Target: a Young's modulus of 63.67 GPa, within 2.00 GPa, among 8 crystals that contain phosphorus. Calculations run one candidate at a time, with rev-vdW-DF2 in Quantum ESPRESSO.

Earlier calculations give the formation energy of every candidate:

\begin{tabular}{lrr}
\hline
candidate & structure & formation energy (eV/atom) \\
\hline
BP & P6\_3/mmc & -0.02 \\
P2Te2Se & R-3m & 0.09 \\
PBr3 & P6\_3 & -0.59 \\
AlSnPS & P3m1 & -0.44 \\
GaP & P-6m2 & 0.04 \\
PI3 & P6\_3 & -0.37 \\
AlSiPS & P3m1 & -0.58 \\
PCl3 & P6\_3 & -0.82 \\
\hline
\end{tabular}

Guide for the choice: in earlier results for crystals that contain phosphorus, formation energy and Young's modulus mostly rise together, a higher formation energy with a higher Young's modulus.

The search begins with AlSiPS, whose Young's modulus is 57.11 GPa. To raise the result, the next crystal has a higher formation energy: AlSnPS, at -0.44 eV/atom. Its calculation gives 50.67 GPa. For AlSnPS the value moved away from the target, against the rule of thumb. The formation energy alone does not decide, and the search continues. Since the value is too low, PI3 is tried next for its higher formation energy of -0.37 eV/atom. It gives 16.46 GPa. Against the rule of thumb, PI3 moved the result away from the target. So the formation energy is not the only factor. Searching on. Since the value is too low, P2Te2Se is tried next for its higher formation energy of 0.09 eV/atom. It gives 64.67 GPa. Close enough to 63.67 GPa, so this crystal is the one looked for.